The aim was to find the strain along [100] under uniaxial stress for which Al6CuRu2 (C2/m) has a volume per atom of 14.01 Å³, to a tolerance of 0.01 Å³. Calculations were carried out with vdW-DF-cx in SIESTA. Runs are available at -1.2, 0, +1.2 and +2.4 % and at no other settings.

The first calculation, at -1.2 %, gave 13.95 Å³. It is known that stretching a crystal usually gives it more volume. With the current value too low, the search moved to 0 %, where the result was 14.01 Å³. With this value inside the tolerance, the search was concluded.